At which biaxial strain in the (001) plane does the density of V5SiB2 (I4/mcm) come to 5.71 g/cm³, within 0.02 g/cm³? Calculations with PET-OMat-S in UPET 0.3.1 are used to answer this. No runs can be made at settings other than -2, -1, 0, +1 and +2 %.

The initial run is at 0 %. It gives 5.62 g/cm³.

The value so far is too low. Since stretching a crystal usually lowers its density, the next setting is −1 %, which gives 5.70 g/cm³. This meets the target within the tolerance. The search ends after two runs.